One at a time, 14 crystals of two elements are calculated with PBE in VASP 6.6.1 until one reaches a volume per atom of 14.03 Å³, within 1.00 Å³.

Each candidate's mean atomic mass is known in advance and listed below.

| candidate | mean atomic mass (u) |
|---|---|
| TlOs2 (P6_3/mmc) | 194.9 |
| BeH2 (C2/m) | 3.7 |
| FeGe (P6/mmm) | 64.2 |
| NaAl (Pmmn) | 25.0 |
| Zr2Si3 (P4/mmm) | 53.3 |
| Sn3Te (Pm-3n) | 120.9 |
| Cd3Te2 (P-4m2) | 118.5 |
| DyBe (P4_2mc) | 85.8 |
| As2F (P6_3/mmc) | 56.3 |
| BiTe (wurtzite) | 168.3 |
| Cs3Ga (P-3m1) | 117.1 |
| SiB2 (P-4n2) | 16.6 |
| CsC (P6_3/mmc) | 72.5 |
| AlO (P4/nmm) | 21.5 |

For crystals of two elements, earlier results show mean atomic mass and volume per atom mostly rising together. A higher mean atomic mass therefore points to a larger volume per atom. First calculated is As2F: 16.22 Å³. Too high, so the search moves to a lower mean atomic mass and takes Zr2Si3 (53.3 u), which yields 27.54 Å³. The value of Zr2Si3 went the wrong way, so the mean atomic mass does not settle the result on its own. The search continues. A lower mean atomic mass should lower the result, so SiB2 (16.6 u) follows and gives 13.93 Å³. This crystal is the one sought, and the search ends.